The electron affinity of 8 films with (110) faces is not yet known. One with 2.7 eV, within 0.1 eV, is wanted. They are calculated one at a time with PBE+D3(BJ) in GPAW. The crystal structures used here were relaxed beforehand with LDA. The band gap of each candidate is known from earlier calculations. The table lists it.

```
candidate      crystal structure                    film  band gap (eV)
Si2N2O(110)               Cmc2_1                  18.7 Å           3.79
BeSe(110)            zinc blende                   7.2 Å           4.35
ZnSnP2(110)                I-42d                   7.9 Å           0.65
SiS2(110)                  I-42d                  17.1 Å           2.37
SiO2(110)                 rutile                  11.8 Å           3.91
GaSb(110)            zinc blende                  12.8 Å           0.48
MgO(110)                       –  8 Å, Mg at the surface           2.84
Mg3Cd2O5(110)                  –  8 Å, Cd at the surface           0.92
```

In films with (110) faces, band gap and electron affinity mostly move in opposite directions, according to earlier results. So a larger band gap points to a smaller electron affinity. This guides the choice. The search starts with ZnSnP2(110). The result is 4.5 eV. The value is too high. So the next pick is Si2N2O(110), whose band gap is larger, at 3.79 eV. It gives 2.7 eV. Its value meets the target of 2.7 eV. This is the crystal that was looked for.